Which strain along [111] under uniaxial stress gives LaAlO3 (cubic perovskite) a minimum direct gap of 3.40 eV, within 0.02 eV? To find out, we ran PBEsol calculations in GPAW at several settings. Only the settings -4.5, -3, -1.5 and 0 % were available for the runs.

At -3 %, the starting point, the result is 3.30 eV. Because the value lies below the target and the direction is not yet known, we add a run at -4.5 %. It yields 3.19 eV.

From a straight line through the latest two values, the target falls at roughly -1.6 %. Running the nearest setting, -1.5 %, gives 3.41 eV. This is within the tolerance, and the search ends with three runs in total.